# Which strain along [11-20] under uniaxial stress gives BaSrO2 (P-6m2) the density I want

I wanted the strain along [11-20] under uniaxial stress at which BaSrO2 (P-6m2) has a density of 5.591 g/cm³, to within 0.005 g/cm³. To find it, I ran rigid-ion Morse in LAMMPS. Runs are possible at -2, -1, 0, +1 and +2 % and at no other settings.

The first run, at -1 %, gives 5.660 g/cm³. The result so far is too high. Since stretching a crystal usually lowers its density, I moved to 0 %, which gives 5.636 g/cm³.

From a linear estimate over the last two runs, the target should be near +1.9 %. The nearest setting I can use is +2 %: 5.594 g/cm³. This meets the target of 5.591 g/cm³ within the tolerance, and I stopped after three runs.